**Selecting one of the films that contain vanadium by density of states near the Fermi level**

I looked among 10 films that contain vanadium for a density of states near the Fermi level of 0.405 states/eV per atom, within 0.030 states/eV per atom. The density of states near the Fermi level was calculated for one candidate after another, with PBEsol in Quantum ESPRESSO.

Values of the mean nearest-neighbour distance from earlier calculations are available for all candidates. They are listed here.

| candidate | crystal structure | film | mean nearest-neighbour distance (Å) |
|---|---|---|---|
| V2FeRu(110) | P4/mmm | 6.2 Å | 2.433 |
| VMoN2(11-20) | P-6m2 | 7.1 Å | 1.992 |
| V5S2O8(100) | – | 11 Å, S at the surface | 1.897 |
| ScVAl2(110) | Pmmm | 9.1 Å | 2.620 |
| VNi2(001) | – | 8 Å, Ni at the surface | 2.455 |
| NbVO4(110) | I4_1md | 9.4 Å | 1.896 |
| VSi2(0001) | – | 10 Å, V at the surface | 2.467 |
| V3S4(0001) | P6_3/m | 4.8 Å | 2.242 |
| VO2(001) | P4_2/mnm | 4.2 Å | 1.799 |
| VPt3(100) | I4/mmm | 3.8 Å | 2.516 |

Among films that contain vanadium, earlier results show that those with a larger mean nearest-neighbour distance mostly have a higher density of states near the Fermi level. I used this to guide the choice.

The first candidate is VO2(001), and its density of states near the Fermi level comes out as 0.368 states/eV per atom. That is too low, so I turned next to a crystal with a larger mean nearest-neighbour distance: V5S2O8(100), whose mean nearest-neighbour distance is 1.897 Å. It gives 0.493 states/eV per atom. A straight line through the last two results puts the target at a mean nearest-neighbour distance of about 1.828 Å. Of the remaining candidates, NbVO4(110) comes nearest, at 1.896 Å. It gives 0.426 states/eV per atom. This is the crystal sought, with a value that matches 0.405 states/eV per atom within the tolerance.